Which of these 10 crystals that contain oxygen has a maximum zone-centre phonon frequency without LO shift of 599 cm⁻¹, to within 20 cm⁻¹? We find out by calculating candidates one after another with MACE-MPA-0 in MACE. Earlier calculations give the following mean nearest-neighbour distance for each candidate.

| candidate | structure | mean nearest-neighbour distance (Å) |
|---|---|---|
| Mg4SiGeO8 | F-43m | 1.837 |
| Mg3Cu2O5 | Immm | 2.112 |
| Y3AlSi6N8O6 | Cm | 1.771 |
| BaSrZrNbO6 | Pmmm | 2.240 |
| Li2MgC2O6 | R-3 | 1.496 |
| LiLaRu2O6 | Imm2 | 2.055 |
| Ti2ZnCuO6 | R3 | 1.908 |
| ZnCdSn4O10 | Amm2 | 2.051 |
| SrGa2O4 | Cc | 1.948 |
| CaBi2O6 | P4_2/mnm | 2.177 |

The choice is guided by earlier results for crystals that contain oxygen, where a larger mean nearest-neighbour distance usually came with a lower maximum zone-centre phonon frequency without LO shift.

The first candidate is Li2MgC2O6, and its maximum zone-centre phonon frequency without LO shift comes out at 1380 cm⁻¹. That is too high, so we move to a crystal with a larger mean nearest-neighbour distance: Mg3Cu2O5, at 2.112 Å. It gives 472 cm⁻¹. Linear estimate from the last two results: a mean nearest-neighbour distance of about 2.026 Å. Among the candidates left, ZnCdSn4O10 is closest (2.051 Å) and gives 689 cm⁻¹. From the last two runs, a linear estimate suggests a mean nearest-neighbour distance near 2.076 Å. LiLaRu2O6 is closest among the rest at 2.055 Å, and it comes out at 593 cm⁻¹. This is the crystal we were looking for, so the search stops after four runs.